## Search for a given mean nearest-neighbour distance among crystals of three elements

The aim is to identify, among 12 crystals of three elements, a crystal whose mean nearest-neighbour distance is 2.315 Å within 0.030 Å. Calculations with r2SCAN in VASP are performed on one candidate at a time. Each candidate's mean atomic mass has been determined previously and is shown below.

```
candidate,structure,mean atomic mass (u)
Sc3TlB,Pm-3m,70.01
Mg6CdO7,I4/mmm,26.45
Al3InO4,Amm2,32.47
Ag2ICl,P3m1,94.52
Cr2CdSe4,spinel,76.04
AlAgS2,Amm2,49.74
SrVP2,Cmce,50.13
TaV3O10,P1,35.27
Si6GeSn,Amm2,44.98
Ca5ZnO6,P2/m,30.15
MgGeN2,R-3m,31.24
Ga2BiSe4,P4/nnc,94.90
```

Among crystals of three elements, previous calculations indicate that a higher mean atomic mass generally accompanies a larger mean nearest-neighbour distance. The search is directed accordingly.

The first calculation concerns Cr2CdSe4 and yields a mean nearest-neighbour distance of 2.562 Å. As the result is too high, SrVP2 is chosen next, its mean atomic mass of 50.13 u being lower. It produces 2.437 Å. Since the value exceeds the target, the search turns to a crystal with a lower mean atomic mass, namely TaV3O10 (35.27 u). The result is 1.746 Å. A straight line through the last two results places the target at a mean atomic mass of about 47.51 u. Among the remaining candidates, AlAgS2 comes nearest, with 49.74 u, and gives 2.302 Å. This crystal is therefore the one sought, and the search concludes.